The task is to find a biaxial strain in the (0001) plane for Hf3Al3C5 (P6_3/mmc). At that biaxial strain in the (0001) plane, the in-plane stress should be 5.59 GPa, within 1.00 GPa. Calculations with PBEsol in the unnamed code answer this. The settings at which a calculation may be performed are restricted to -2, -1, +1 and +2 %.

At -1 %, the first run yields -5.40 GPa. So far the result was too low. It is known that more stretching needs more tensile stress. That pointed to +2 % as the next setting. The run gave 9.55 GPa. A straight line through the last two runs reaches the target at about +1.2 %. The nearest available setting is +1 %. It gives 4.98 GPa. The value is close enough to the target. No further runs are needed.